The aim is to find, among 14 crystals of space group R3, a crystal with a minimum direct gap of 1.60 eV, to within 0.20 eV. Each candidate is calculated in turn with mBJ in VASP. Before these calculations, all structures were relaxed with PBE.

The mean atomic mass is already known for each candidate, as listed below.

| candidate | mean atomic mass (u) |
|---|---|
| Mg2ZrGeO6 | 30.8 |
| Fe2SnPbO6 | 53.4 |
| Li2ZrWO6 | 38.5 |
| MgGeSn2O6 | 43.0 |
| MgSi2GeO6 | 24.9 |
| NaLiTa2O6 | 48.8 |
| AlB5N6 | 13.8 |
| Mg2TiGeO6 | 26.5 |
| Al3GaS6 | 34.3 |
| AlBi3O6 | 75.0 |
| Mg2HfGeO6 | 39.6 |
| NbAgWO6 | 53.4 |
| LiNb2AgO6 | 39.7 |
| GaIn2BiSe6 | 98.2 |

Guide for the choice: in earlier results for crystals of space group R3, crystals with a higher mean atomic mass have mostly had a smaller minimum direct gap. The search begins with AlB5N6, with a minimum direct gap of 7.16 eV. That is too high, so I turn to a crystal with a higher mean atomic mass: AlBi3O6, at 75.0 u. It gives 3.40 eV. Too high. I pick GaIn2BiSe6, with a higher mean atomic mass of 98.2 u, and get 1.45 eV. This crystal fits the requirement. Search complete.